Finding a crystal with a target density among crystals that contain silicon

The task: find, among 11 crystals that contain silicon, a crystal whose density comes within 0.100 g/cm³ of 4.359 g/cm³. CP2K computes one candidate after the other with LDA.

The mean atomic mass of every candidate is already known, as the table below lists.

\begin{tabular}{lrr}
\hline
candidate & structure & mean atomic mass (u) \\
\hline
Si3Ge4Sn3 & R3m & 73.09 \\
Mg4SiSnO8 & F-43m & 26.57 \\
SiGe4Sn3 & Fmm2 & 84.34 \\
Ni3Si5P & P3m1 & 38.61 \\
CsLaSi4 & C222\_1 & 64.03 \\
Zn3Ni4Si3 & Pm & 51.52 \\
TiVSi4 & F222 & 35.19 \\
Si2GeO6 & C222 & 24.98 \\
ZnSiP2 & I-42d & 38.85 \\
Cu3Si & I4/mmm & 54.68 \\
TiNiSi4 & R-3m & 36.48 \\
\hline
\end{tabular}

Among crystals that contain silicon, a higher mean atomic mass mostly goes with a higher density, according to earlier results. The search uses this to pick its next candidate.

We begin with Cu3Si, which gives 8.033 g/cm³. Too high. We turn to Si2GeO6, whose mean atomic mass is lower at 24.98 u, and obtain 2.947 g/cm³. A straight line through the last two results puts the target at a mean atomic mass of about 33.23 u. Of the remaining candidates, TiVSi4 comes nearest with 35.19 u, and it gives 4.554 g/cm³. Since the value lies above the target, we choose Mg4SiSnO8 for its lower mean atomic mass, 26.57 u. Its result is 4.337 g/cm³. This is the crystal the search is after, found after four runs.